### Screening of crystals of three elements by volume per atom

Which of 14 crystals of three elements has a volume per atom of 10.52 Å³, within 1.00 Å³? Candidates were calculated one at a time with PET-OMAD-S in UPET. The mean atomic mass of each candidate was already known and is listed below.

| candidate | structure | mean atomic mass (u) |
|---|---|---|
| AlGaRu2 | Heusler | 74.7 |
| CoPtSi2 | P2_1 | 77.5 |
| TlPbBr3 | R-3c | 130.3 |
| Sr4IBr7 | Cm | 86.4 |
| YCo3B2 | P6/mmm | 47.9 |
| ZnCdTe2 | I-42d | 108.2 |
| GaIn3N4 | Pm | 58.8 |
| Zr3Ti2N5 | R-3m | 43.9 |
| RbKS3 | Cmc2_1 | 44.1 |
| TiAlCu2 | P4mm | 50.5 |
| AlCu6Pb | Pmm2 | 76.9 |
| Zr2Hf3N5 | R-3m | 78.8 |
| TaNb2P3 | P-6m2 | 76.6 |
| Al3GaAu2 | Pn-3m | 90.8 |

Earlier results for crystals of three elements showed that those with a higher mean atomic mass mostly had a larger volume per atom. This guided the choice of candidates.

1. The first candidate was Zr2Hf3N5, with a volume per atom of 11.54 Å³.
2. The value was above the target. A lower mean atomic mass was needed, and TaNb2P3, at 76.6 u, gave 15.50 Å³.
3. With TaNb2P3, the result moved away from the target despite its mean atomic mass. The rule of thumb did not hold here, and the search went on. Being too high, the result pointed to a lower mean atomic mass. AlGaRu2 (74.7 u) was calculated next and gave 13.24 Å³.
4. Since the value exceeded the target, GaIn3N4, with its lower mean atomic mass of 58.8 u, was taken next, giving 14.43 Å³.
5. Against the rule of thumb, GaIn3N4 took the result further from the target. The mean atomic mass was clearly not the only factor, and the search continued. Being too high, the result pointed to a lower mean atomic mass. YCo3B2 (47.9 u) was calculated next and gave 10.51 Å³.

This was the crystal that was sought, and the search stopped after five runs.